Out of 14 crystals of three elements, which one has an electronic permittivity of 12.583, to within 0.200? I calculated the candidates one by one with r2SCAN+D3(BJ) in the unnamed code. The table below lists the minimum direct gap of each candidate, as known from earlier calculations.

| candidate | minimum direct gap (eV) |
|---|---|
| RbTaO3 (cubic perovskite) | 3.0 |
| NaNbO3 (R-3) | 4.6 |
| AlAgO2 (P3m1) | 2.4 |
| WMo3Se8 (P-6m2) | 1.4 |
| GeSiC2 (P-6m2) | 1.9 |
| SrTiO3 (R3c) | 2.5 |
| Ba2GeO4 (I4/mmm) | 3.7 |
| CaTiO3 (R3c) | 3.3 |
| In2Ge2O7 (C2/m) | 2.8 |
| SnSeS (P-3m1) | 1.6 |
| ScAlO3 (R3c) | 5.4 |
| PaYO4 (I4_1/amd) | 3.4 |
| Ba2SnO4 (I4/mmm) | 3.9 |
| ScNbO4 (P2/c) | 4.1 |

Among crystals of three elements, the earlier results show a trend: a larger minimum direct gap mostly comes with a lower electronic permittivity. This tells us where to look.

The first candidate, AlAgO2, gives 4.992. Too low, so the next choice is WMo3Se8, whose minimum direct gap is smaller at 1.4 eV. The result is 12.710. This crystal matches the target within tolerance, which ends the search.